**A screen of crystals of space group Fd-3m for a chosen elastic constant C44**

Among 12 crystals of space group Fd-3m, we look for an elastic constant C44 of 60.38 GPa within 3.00 GPa. Candidates are run one after another with PBEsol in VASP 6.6.1.

Known values of the volume per atom, taken from earlier calculations, are given for all candidates in the table.

```
candidate  volume per atom (Å³)
SnS2                     23.124
AlCd                     19.767
VW                       14.355
TiS2                     18.500
AgPO3                     9.666
MnO2                     10.749
Lu2Hf2O7                 12.249
Lu2Zr2O7                 12.410
Ta2Cd2O7                 12.760
V2Cd2O7                  11.107
Nb2Cd2O7                 12.672
LiTl                     21.355
```

Among crystals of space group Fd-3m, a larger volume per atom has mostly gone with a lower elastic constant C44 in earlier results, and the search uses this as a guide.

1. The first candidate is Ta2Cd2O7, with an elastic constant C44 of 91.95 GPa.
2. Too high. Moving to a larger volume per atom, we try TiS2 (18.500 Å³) and get 39.24 GPa.
3. Since the result falls short, the next pick has a smaller volume per atom: VW at 14.355 Å³, yielding 59.15 GPa.

The search is therefore over: this crystal meets 60.38 GPa.